Using Quantum ESPRESSO 7.5 with PBE, the search determines the biaxial strain in the (001) plane at which the band gap of Al2GaInO6 (Cm) equals 2.08 eV, within a tolerance of 0.01 eV. Runs are possible only at the following settings: -1, 0, +1 and +2 %.

The first run, at 0 %, gives 2.18 eV. This is too high, and a single run does not show which way the setting should move, so a second run follows at +1 %. It gives 2.08 eV. The result is within the tolerance, so the workflow accepts it and stops the search.